At what share of La replaced by Y does the lattice parameter c of LaHO (P4/nmm) come to 5.5485 Å, within 0.0100 Å? This is answered by calculations with MACE-MPA-0, carried out in MACE. The data set contains runs for 0, 37.5, 50, 87.5 and 100 %, and for no other settings.

The first setting tried is 50 %, and the result is 5.5204 Å. This is too low. With one run it is not yet clear which way to go, so a second run is made at 0 %. It gives 5.7193 Å. From a straight line through the last two points, the target lies at about 43 %. The run at 37.5 %, which is closest to that, gives 5.5552 Å. This is within the tolerance, and the search ends after three runs.

All runs from this section appear in the table that follows, listed in the order they were made.

```
share replaced (%)   c (Å)
50                  5.5204
0                   5.7193
37.5                5.5552
```